The task is to find, among 12 crystals that contain bismuth, a crystal with a Debye temperature of 523.79 K, within 8.00 K. Each candidate is calculated in turn with MACE-MPA-0 in MACE 0.3.16. Earlier work has given us the mean nearest-neighbour distance for all candidates, shown in the following table.

| candidate | structure | mean nearest-neighbour distance (Å) |
|---|---|---|
| LaBi2 | Cmmm | 3.372 |
| ScRu2BiO6 | R3 | 2.104 |
| TaPb2BiO6 | R-3 | 2.168 |
| NbBiO4 | Cmmm | 2.070 |
| ScAu2BiO4 | P-3m1 | 2.105 |
| Sc2AlBiO6 | R32 | 1.968 |
| Bi4TeSO4 | Cmmm | 2.535 |
| Al2GaBiO6 | R3 | 1.956 |
| Hf3Ru3BiAs2 | P3 | 2.633 |
| CoBiSO2 | P4mm | 2.125 |
| MgBi2O6 | Cmmm | 2.119 |
| NaRu2BiO6 | P4/mmm | 2.121 |

We let earlier results for crystals that contain bismuth guide the choice. In those, the ones with a larger mean nearest-neighbour distance mostly have a lower Debye temperature.

We start with ScAu2BiO4, whose Debye temperature comes out as 227.99 K. Too low. We move to Al2GaBiO6, whose mean nearest-neighbour distance is smaller at 1.956 Å, and get 520.07 K. That meets the target of 523.79 K, and this crystal is the one we were after.